This section describes a search over 16 sheets that contain zirconium. The target is an ionisation energy of 5.803 eV, with a tolerance of 0.040 eV, and each ionisation energy is computed with LDA in GPAW 26.7.0, one candidate at a time. All structures used here were first relaxed with PBE+D3(BJ). The table below gives the band gap for each candidate, taken from earlier calculations.

| candidate | form | band gap (eV) |
|---|---|---|
| ZrS2 | single layer | 0.9 |
| ZrHfS4 | 3 layers | 0.9 |
| Zr3HfS8 | single layer | 1.0 |
| Zr2Hf2Se3S5 | single layer | 0.4 |
| ZrSnS4 | 2 layers | 0.0 |
| ZrTiN2Cl2 | 2 layers | 1.0 |
| ZrHfSe3S | single layer | 0.4 |
| ZrHf2TiS8 | 2 layers | 0.4 |
| ZrGeTe4 | single layer | 0.6 |
| ZrHf2S6 | 4 layers | 0.9 |
| ZrHf3Se4S4 | single layer | 0.5 |
| Zr2Se3S | 2 layers | 0.2 |
| ZrHf2Se4S2 | 2 layers | 0.3 |
| Zr2HfSe6 | single layer | 0.2 |
| ZrHf3S8 | 2 layers | 0.9 |
| ZrHf2Se3S3 | 2 layers | 0.4 |

Among sheets that contain zirconium, a larger band gap mostly goes with a higher ionisation energy, according to earlier results. This guided which candidate to try next. Our first candidate, ZrHfSe3S, gives an ionisation energy of 5.848 eV. Since the value is too high, the next choice is ZrHf2Se4S2, with a smaller band gap of 0.3 eV. Its result is 5.779 eV. That matches the target of 5.803 eV, and the search stops after two runs.